**Finding the volume per atom that gives In (Pm-3m) a target pressure**

This entry searches for the volume per atom at which In (Pm-3m) has a pressure of -0.6 GPa, within 0.3 GPa. All runs use RPBE in VASP. Runs are available only at 23.232, 27.308, 28.549, 32.273 and 33.514 Å³.

First run: 23.232 Å³, giving 16.2 GPa. Current value: too high. It is known that a smaller volume means a higher pressure. That points to 28.549 Å³, which gives 2.9 GPa.

Right direction, but not far enough. So the next run is at 32.273 Å³. Result: -0.8 GPa. That is close enough to -0.6 GPa. Search done after three runs. Interpolating between the runs gives about 32.07 Å³ for exactly -0.6 GPa.